## Search among crystals of space group Cmmm that contain oxygen for a target electronic permittivity

To identify which of 10 crystals of space group Cmmm that contain oxygen reaches an electronic permittivity of 4.37, within 0.08, the candidates are calculated in turn with r2SCAN in the unnamed code. Earlier calculations give the following values of the band gap for the candidates.

```json
[
  {"candidate": "TiSiO4", "band gap (eV)": 1.49},
  {"candidate": "TiGeO4", "band gap (eV)": 1.71},
  {"candidate": "KTaO3", "band gap (eV)": 2.68},
  {"candidate": "BaSrO4", "band gap (eV)": 3.07},
  {"candidate": "HfGeO4", "band gap (eV)": 2.26},
  {"candidate": "SnSiO4", "band gap (eV)": 3.02},
  {"candidate": "SiGeO4", "band gap (eV)": 4.06},
  {"candidate": "Ta2O5", "band gap (eV)": 2.69},
  {"candidate": "BaCaO4", "band gap (eV)": 3.04},
  {"candidate": "La4TeSO4", "band gap (eV)": 2.79}
]
```

It is known from earlier results for crystals of space group Cmmm that contain oxygen that the electronic permittivity is mostly lower when the band gap is larger. The search is directed accordingly.

TiSiO4 is calculated first and yields 5.15. The result exceeds the target, and a candidate with a larger band gap is therefore chosen, namely HfGeO4 (2.26 eV). It yields 4.32. The target value of 4.37 is reached with this crystal, after two runs in total.